### Finding the strain along [100] under uniaxial stress that gives GaAlAs2 (Cm) the wanted volume per atom

The goal is a volume per atom of 22.639 Å³ for GaAlAs2 (Cm), within 0.020 Å³. We change the strain along [100] under uniaxial stress and calculate the volume per atom with MACE-MPA-0+D3(BJ), using MACE 0.3.16. You can run the calculation at -1.6, -0.8, 0, +0.8 and +1.6 %, but at no other setting.

At 0 %, the first run gives 22.826 Å³. The value so far is too high. Since stretching a crystal usually gives it more volume, we move to -0.8 %. It gives 22.739 Å³. From the last two runs, a straight line points to about -1.72 %. We use -1.6 %, the nearest available setting. The result is 22.652 Å³. We are close enough to 22.639 Å³ now, so we stop. In total we made three runs.

For reference, the table below lists the runs in the order in which they were carried out.

<table>
<tr><th>strain (%)</th><th>volume per atom (Å³)</th></tr>
<tr><td>0</td><td>22.826</td></tr>
<tr><td>-0.8</td><td>22.739</td></tr>
<tr><td>-1.6</td><td>22.652</td></tr>
</table>